Calculations with r2SCAN in VASP, made for one candidate at a time, are to find which of 10 point defects in crystals that contain tantalum has a defect formation energy of 0.90 eV, within 0.20 eV. Earlier calculations give the maximum shift of a host atom of each candidate, as listed below.

```
candidate    crystal structure                                                             defect  max. shift of a host atom (Å)
ZrTaNb2N4                P-6m2                                Zr-on-Nb antisite, cell of 32 atoms                          0.042
TaNbCN                    P3m1                                  N-on-C antisite, cell of 36 atoms                          0.016
Ti2TaNbAl12               Pmmm                                       Ti vacancy, cell of 31 atoms                          0.107
TaReTe2S2                 Imm2                                 S-on-Re antisite, cell of 24 atoms                          0.293
HfTaNbC3                  P3m1                                   H interstitial, cell of 25 atoms                          0.177
TaSi4C5                   P3m1                   C-on-Si antisite (site 3 of 4), cell of 40 atoms                          0.221
SrTaO3        cubic perovskite                                Sr-on-Ta antisite, cell of 40 atoms                          0.153
TaMoCN                   P-6m2                                        C vacancy, cell of 31 atoms                          0.143
YScTa2O8                    P2                                   O interstitial, cell of 25 atoms                          0.951
TaWMoSi6                    Cm  Ta-on-Si antisite (next to 3 Mo, 5 Si and 2 Ta), cell of 27 atoms                          0.087
```

Previous results for point defects in crystals that contain tantalum show maximum shift of a host atom and defect formation energy rising mostly together, those with a larger maximum shift of a host atom having a higher defect formation energy. This guides the selection.

1. The calculation for the first candidate, the Ta-on-Si antisite in TaWMoSi6, yields 2.04 eV.
2. Since the value is too high, the N-on-C antisite in TaNbCN is chosen next for its smaller maximum shift of a host atom of 0.016 Å. It yields -2.15 eV.
3. By a linear estimate, a maximum shift of a host atom of about 0.068 Å should meet the target. Among the remaining crystals, the Zr-on-Nb antisite in ZrTaNb2N4 lies nearest with 0.042 Å. Its result is -1.13 eV.

Taken together, the results and the rule that guided the search place the wanted crystal at a maximum shift of a host atom between 0.042 Å and 0.087 Å. None of the candidates not yet computed falls in this interval, so the search ends without a match. The closest result is that of the Ta-on-Si antisite in TaWMoSi6, at 2.04 eV.